Calculations with PBEsol in Quantum ESPRESSO are used to find at which biaxial strain in the (001) plane the volume per atom of Sr2ZrRuO6 (I4/m) comes to 13.00 Å³, within 0.03 Å³. Runs could be performed at 0, +1.2, +2.4 and +3.6 % and at no other settings.

Starting at 0 %, the value obtained is 12.79 Å³. The value so far was too low. Since stretching a crystal usually gives it more volume, the next run moved to +1.2 %, which gave 13.01 Å³. The result falls within the tolerance, which concluded the search.